Searching among crystals that contain aluminium for a target refractive index at 589 nm with excitons

The question in this section is which of 10 crystals that contain aluminium has a refractive index at 589 nm with excitons of 1.80, to within 0.03. The refractive index at 589 nm with excitons was calculated one candidate at a time with G0W0+BSE in VASP 6.6.1. Prior to the calculations reported here, each structure was relaxed with PBEsol.

For each candidate, the known mean atomic mass is shown in the table below.

```
candidate             mean atomic mass (u)
Li3Al2GaO6 (C2/m)                       20
ZnAlGaO4 (Imma)                         32
Na2AlH4ClO4 (P4/nmm)                    15
Al2Ag2S3O (C2)                          48
NbAlF8 (Amm2)                           27
MgAlGaO4 (Imma)                         26
LiAlO2 (R-3m)                           16
AlAgS2 (I-42d)                          50
Li3AlGa2O6 (C2/m)                       24
MgZnAl2Ga2O8 (Imm2)                     29
```

In earlier results for crystals that contain aluminium, the mean atomic mass and the refractive index at 589 nm with excitons mostly rise together, with a higher mean atomic mass going with a higher refractive index at 589 nm with excitons, and this guided the choice. The first candidate is LiAlO2, and its refractive index at 589 nm with excitons comes out as 1.74. As this is too low, a crystal with a higher mean atomic mass was needed, and Li3Al2GaO6, at 20 u, gives 1.80. This is within the tolerance, so this crystal is the one that was being looked for.